The pressure is sought at which the net spin moment per atom of BaMnSbF (P4/nmm) comes to 0.81 μB, to within 0.01 μB. Runs use PBEsol with VASP. Calculations are available only at 0, 1.5, 3 and 4.5 GPa.

Starting at 0 GPa, the run gives 0.91 μB. A value above the target at the end of the range leaves only one direction open. The run with 1.5 GPa comes next and gives 0.86 μB. A straight line through the last two runs reaches the target at about 3.0 GPa. The nearest available setting, 3 GPa, gives 0.81 μB. The result meets the target of 0.81 μB within the tolerance. The search is complete.